At which pressure does the lattice parameter a of Bi3Sb3Se4S2 (P3m1) come to 4.0705 Å, within 0.0030 Å? Calculations with r2SCAN+D3(BJ) in VASP 6.6.1 are used to answer this. Only the following settings can be computed: 0, 1.5, 3 and 4.5 GPa.

The initial run is at 0 GPa. It gives 4.0956 Å. The last result is too high. Given that pressure usually shortens the lattice parameters, the search moves to 1.5 GPa. This setting yields 4.0722 Å. The result lies close enough to the target of 4.0705 Å, so no further run is needed.